# Adjustment of strain along [100] under uniaxial stress to meet a mean nearest-neighbour distance specification for CoNiSi2 (P2_1)

This memo reports a search for the strain along [100] under uniaxial stress at which CoNiSi2 (P2_1) has a mean nearest-neighbour distance of 2.3031 Å, to within 0.0020 Å. All runs use PBEsol in VASP. Runs are available only at -3.6, -2.4, -1.2 and 0 %.

At 0 %, the starting point, the result is 2.3179 Å. The value so far is too high. Since stretching a crystal usually moves its atoms apart, the next run moves to -2.4 %, which gives 2.3037 Å. The result meets the target (2.3031 Å) within tolerance. Search complete.